Screening crystals of space group C2 for a target minimum direct gap

We want to find, among 14 crystals of space group C2, one whose minimum direct gap is 1.226 eV to within 0.200 eV. Each candidate is calculated in turn with PBE in VASP 6.6.1. We start from the mean nearest-neighbour distance of each candidate, which earlier calculations provide, as shown in the following table.

```
candidate     mean nearest-neighbour distance (Å)
ZrSi2O6                                    1.6688
SnO2                                       1.9648
GeO2                                       1.7626
GeTe4C                                     2.3355
MgGeSn2N4                                  2.0444
K6TaNbSe16                                 2.6535
Al3Ga2InSb6                                2.7050
GaHgTeSe                                   2.6023
HfSnTe2Se2                                 2.6185
CdHgS2                                     2.4597
YSc2Al2GaN6                                2.0992
Cu4SiCO6                                   1.6088
Al2Cu2SbPCl2                               2.2925
SiO2                                       1.6274
```

Among crystals of space group C2, a larger mean nearest-neighbour distance has mostly gone together with a smaller minimum direct gap in earlier results. We use this to choose the next candidate.

1. The search begins with SnO2, at 2.238 eV.
2. Because the result is too high, we choose YSc2Al2GaN6 next, whose mean nearest-neighbour distance of 2.0992 Å is larger. Its value is 1.806 eV.
3. A linear estimate based on the last two results points to a mean nearest-neighbour distance of about 2.2796 Å. Among the candidates still open, Al2Cu2SbPCl2 (2.2925 Å) is nearest, giving 1.570 eV.
4. Fitting a straight line through the two most recent results gives a mean nearest-neighbour distance of about 2.5743 Å, and the nearest remaining candidate, GaHgTeSe at 2.6023 Å, yields 1.108 eV.

With this result the search is complete, as this crystal is the one we set out to find.